Calculations with LDA, performed in VASP 6.6.1, are used to locate the share of W replaced by Ta at which Re3W4 (I4mm) has a lattice parameter a of 3.1164 Å, within 0.0007 Å. Within this study, a crystal can be computed at 0, 5, 12.5 and 25 % only.

A first calculation at 5 % yields 3.1178 Å. The value exceeds the target. Since one point alone gives no direction, a further run follows at 12.5 %, yielding 3.1208 Å. A straight line through the last two runs reaches the target at about 1.5 %. The nearest available setting is 0 %, which gives 3.1143 Å. No setting met the target. The results at 0 % and 5 %, which are neighbouring settings, bracket 3.1164 Å, yet neither lies within the tolerance. The closer of the two is 5 %, at 3.1178 Å, and a straight-line interpolation between them reaches the target near 3.0 %.